### Finding the pressure that gives CuO (P4_2/mmc) a chosen mean nearest-neighbour distance

At what pressure does CuO (P4_2/mmc) reach a mean nearest-neighbour distance of 1.944 Å, to within 0.001 Å? Calculations with PBE in Quantum ESPRESSO answer this. The runs are restricted to 0, 2, 4, 6 and 8 GPa. No other settings can be used.

The first run, at 6 GPa, gives 1.935 Å.

So far the result is too low, and we know that pressure usually brings the atoms closer together. That points to 4 GPa as the next setting. It gives 1.944 Å. This meets the target of 1.944 Å within the tolerance, so no further runs are needed.